## Exercise: the biaxial strain in the (0001) plane that gives GaAlP2 (P3m1) a chosen minimum direct gap

The minimum direct gap of GaAlP2 (P3m1) is to reach 1.383 eV, within 0.030 eV, by a suitable choice of biaxial strain in the (0001) plane. Calculations with PBEsol in ABINIT find it. Runs are possible only at -2, -1, 0, +1 and +2 %.

At 0 %, the first run gives 1.543 eV. The value is above the target, but one point gives no direction. A second run at +1 % gives 1.393 eV. Close enough to 1.383 eV, within the tolerance. Done.